At what pressure is the minimum direct gap of ZnO (zinc blende) equal to 2.241 eV, within 0.007 eV? We answer with GLLB-SC runs in GPAW. Before these calculations, the crystal structures were relaxed with PBEsol. The available settings are limited to 0, 5, 10 and 15 GPa.

The first run, at 10 GPa, gives 2.290 eV.

This is too high, and one run cannot show which way to go, so a second run is made at 5 GPa. It gives 2.244 eV. This is within the tolerance, and the search stops here, after two runs.